## Finding the strain along [001] under uniaxial stress that gives SrCu2O3 (Cmmm) the density I want

The aim is to locate the strain along [001] under uniaxial stress for which the density of SrCu2O3 (Cmmm) comes to 5.49 g/cm³ within 0.01 g/cm³, using PBEsol in VASP 6.6.1. The choice is restricted to -3, -1.5, 0, +1.5 and +3 %, since those are the only settings at which runs can be made.

The search begins at -3 %, which gives 5.70 g/cm³. At this point the result is too high. We know that stretching a crystal usually lowers its density, so the search moves to -1.5 %, and that run gives 5.63 g/cm³. Following a linear estimate based on the last two runs, the target lies near +1.5 %. The nearest available choice, +1.5 %, gives 5.49 g/cm³. That meets the target within the tolerance, so we can stop here.

For reference, here are all the runs described above, in the order I made them:

| strain (%) | density (g/cm³) |
|---|---|
| -3 | 5.70 |
| -1.5 | 5.63 |
| 1.5 | 5.49 |